Candidate by candidate, PBE calculations in CP2K 2026.2 test 11 crystals that contain tantalum for a density within 0.1 g/cm³ of 11.6 g/cm³. The search can draw on the mean atomic mass, known for all candidates and listed below.

| candidate | mean atomic mass (u) |
|---|---|
| TaNbC2 (Pmmn) | 74.5 |
| ScTaC2 (R-3m) | 62.5 |
| ScTaSn2O6 (P4/mmm) | 55.9 |
| ScTaZnPt (P4mm) | 121.6 |
| TaNb2VC2 (Cm) | 73.6 |
| TaNbW2O8 (Cmm2) | 64.1 |
| TaTlO4 (Cmc2_1) | 74.9 |
| Ta4Al11Ru (C222) | 70.1 |
| TaNbAsP (Pmm2) | 94.9 |
| TaNbV3Mn (R3m) | 80.3 |
| TaSeO (Pmn2_1) | 92.0 |

In earlier results for crystals that contain tantalum, candidates whose mean atomic mass is higher mostly have a density that is higher. This guides which one the search tries. The first candidate is TaNbW2O8, and its density comes out at 9.1 g/cm³. Since the value lies below the target, we choose TaNbAsP for its higher mean atomic mass, 94.9 u. Its result is 9.4 g/cm³. To raise the value, we try ScTaZnPt, with a mean atomic mass of 121.6 u, which is higher. It returns 11.6 g/cm³. That matches the target of 11.6 g/cm³, and the search ends after three runs.